For Zr3Mn8Si (P3m1), the question is which strain along [0001] under uniaxial stress gives a density of 7.89 g/cm³ within 0.01 g/cm³. It is answered with PBEsol calculations, run in VASP 6.6.1. Runs are possible at -2.4, -1.2, 0 and +1.2 %, and not at any setting in between.

The search starts at 0 %, with a result of 7.86 g/cm³.

It is known that stretching a crystal usually lowers its density. As the value obtained so far is too low, the search moves to -1.2 %, and the result there is 7.89 g/cm³.

This is close enough to the target to fall within the tolerance, and the search finishes with two runs.